We search for the share of P replaced by As that brings the Debye temperature of GaP (zinc blende) to 348.1 K within 5.0 K, using PBE in VASP. The setup permits calculations at 0, 25, 50, 75 and 100 % and at no other settings.

Starting at 25 %, the result is 397.3 K.
Too high. Since one point does not fix the direction, a second run at 0 % follows and yields 431.3 K.
The straight line through the two latest runs hits the target at about 61 %. We take 50 %, the nearest setting, and obtain 370.0 K.
From the last two runs, a linear estimate gives about 68 %. The closest setting is 75 %, and it gives 346.6 K.
That result meets the tolerance, and the search ends after four runs.